At what biaxial strain in the (0001) plane does the minimum direct gap of GaInS2 (P-6m2) reach 1.60 eV, within 0.05 eV? This is determined by calculations with PBE0@PBE in GPAW. The structures used were those relaxed previously with PBE+D3(BJ), a separate method. Calculations are possible at 0, +1.5, +3 and +4.5 % and at no other settings.

A first run is made at +3 %. It gives 1.91 eV.

The value is too high, but a single run does not indicate the direction. A second run at 0 % gives 2.52 eV.

The last two runs, joined by a straight line, point to about +4.5 %. At +4.5 %, the nearest setting available, the result is 1.61 eV.

This value meets the tolerance, and no further runs are needed.

A summary of the runs, in the sequence in which they were made, is given below.

\begin{tabular}{lr}
\hline
strain (\%) & minimum direct gap (eV) \\
\hline
3 & 1.91 \\
0 & 2.52 \\
4.5 & 1.61 \\
\hline
\end{tabular}